Here we look for the share of Al replaced by Ga at which the longitudinal speed of sound of Al4CO4 (Cmc2_1) equals 7.163 km/s, within 0.090 km/s, based on MACE-MPA-0 calculations in MACE. Runs are available only at the following settings: 37.5, 50, 87.5 and 100 %.

The first run, at 87.5 %, gives 5.543 km/s. The value is below the target, and a single run cannot tell the direction. A second run at 50 % gives 6.543 km/s. Drawing a straight line through the last two results puts the target near 27 %. The closest setting on offer is 37.5 %, and it gives 7.178 km/s. This is close enough to 7.163 km/s, so no further runs are needed.